The question was at which biaxial strain in the (0001) plane the strain normal to the plane of Ga2AsBr (R3m) reaches 0.3 %, within 0.1 %. It was answered by calculations with rev-vdW-DF2 in VASP 6.6.1. Runs can only be carried out at the following settings: -1, -0.5, +0.5 and +1 %.

The search was started at +1 %, where -0.7 % was obtained. So far the value is too low. The next setting, -0.5 %, was picked on the side indicated by the fact that a crystal that is stretched in a plane usually gets thinner across it, and it gave 0.3 %. With this result the target of 0.3 % is reached within the tolerance, and the search was ended after two runs.